Using SevenNet-l3i5 in SevenNet, we look for the pressure at which TaV2 (cubic Laves) reaches a mean nearest-neighbour distance of 2.643 Å, allowing a deviation of 0.001 Å. It is worth keeping in mind that the runs are limited to a fixed set of settings, namely 0, 2, 4 and 6 GPa.

The search begins at 0 GPa, where the value is 2.669 Å. As pressure usually brings the atoms closer together, and the present value is too high, the search moves towards 2 GPa. With this setting we obtain 2.660 Å. From a straight line through the two latest points, the target should lie near 5.8 GPa. The closest setting available, 6 GPa, yields 2.643 Å. The search ends here after three runs. At 6 GPa the value is 2.643 Å, which meets the target.